**Picking, from films with (010) faces that contain phosphorus, a crystal with a chosen minimum direct gap**

Suppose a minimum direct gap of 0.82 eV is required, within 0.06 eV. Which of 11 films with (010) faces that contain phosphorus provides it? We calculate candidates one at a time, using the unnamed plane-wave code with PBEsol. Earlier calculations give the following values of mean nearest-neighbour distance for the candidates.

| candidate | crystal structure | film | mean nearest-neighbour distance (Å) |
|---|---|---|---|
| Ga2In2BiP3(010) | Cm | 8.2 Å | 2.4435 |
| SbPO4(010) | P2_1/m | 14.6 Å | 1.6483 |
| SrCaZn4P4(010) | C2/m | 6.0 Å | 2.4756 |
| CdPbAsP(010) | Cc | 12.9 Å | 2.5747 |
| GaAlP2(010) | Pmc2_1 | 13.3 Å | 2.3318 |
| HgP4(010) | P2_1/c | 15.6 Å | 2.2597 |
| Si6P2N4O3(010) | – | 8 Å, P at the surface | 1.7067 |
| In5AsP3N(010) | Imm2 | 4.1 Å | 2.3797 |
| GaSbP2(010) | Ima2 | 9.6 Å | 2.3913 |
| GaIn2AsP2(010) | Cc | 18.5 Å | 2.4322 |
| AlGaIn3P5(010) | Cm | 4.0 Å | 2.3591 |

To guide the choice, we use a trend from earlier results for films with (010) faces that contain phosphorus: those with a larger mean nearest-neighbour distance mostly have a smaller minimum direct gap.

The first candidate is AlGaIn3P5(010), whose minimum direct gap comes out as 1.85 eV. To bring the value down, CdPbAsP(010) is calculated (mean nearest-neighbour distance 2.5747 Å, larger): 0.23 eV. From a linear estimate, the target corresponds to a mean nearest-neighbour distance near 2.4962 Å. The closest remaining crystal is SrCaZn4P4(010), at 2.4756 Å, and its result is 0.84 eV. This is the crystal we were looking for, so the search ends.